The question addressed is which biaxial strain in the (010) plane gives Zn7HgTe8 (Pm) a density of 6.11 g/cm³ to within 0.02 g/cm³. The answer comes from a series of PET-OMat-S+D3(BJ) calculations in UPET 0.3.1. The available settings are -1.5, 0, +1.5 and +3 %, and runs at any other setting are not possible.

The first run, at 0 %, gives 6.01 g/cm³. The value obtained so far is too low. Because stretching a crystal usually lowers its density, the search moves to -1.5 %, which gives 6.12 g/cm³. Since the result falls inside the tolerance, the search is complete after two runs.